We want to find the share of Sb replaced by P that brings the volume per atom of GaSb (zinc blende) to 29.74 Å³, with a tolerance of 0.50 Å³, using PET-OMat-S calculations in UPET 0.3.1. We are restricted to the settings 0, 25, 50, 75 and 100 %, and no other runs can be performed.

A first calculation at 25 % yields 27.57 Å³. That lies too low, but with only one result we cannot yet tell which way to move. A second run at 0 % gives 30.02 Å³. The result lies within the tolerance, and the search for 29.74 Å³ is complete after two runs. To hit 29.74 Å³ exactly, interpolation between the runs suggests a setting of about 2.9 %.